**Solution: choosing the shear strain between [110] and [001] that gives BaSrTi2O6 (Fm-3m) its wanted mean nearest-neighbour distance**

The task is to find the shear strain between [110] and [001] at which BaSrTi2O6 (Fm-3m) has a mean nearest-neighbour distance of 2.149 Å, within 0.001 Å. The runs use PBE in Quantum ESPRESSO 7.5. At settings other than 0, +1.5, +3 and +4.5 %, no runs are possible.

The first run, at +1.5 %, gives 2.154 Å. That is too high, and one run alone does not show which way to go, so a second run is made at 0 %. It gives 2.157 Å. Drawing a straight line through the last two results puts the target at about +4.0 %, so +4.5 % is run next and gives 2.149 Å. This is within the tolerance, so the search ends here.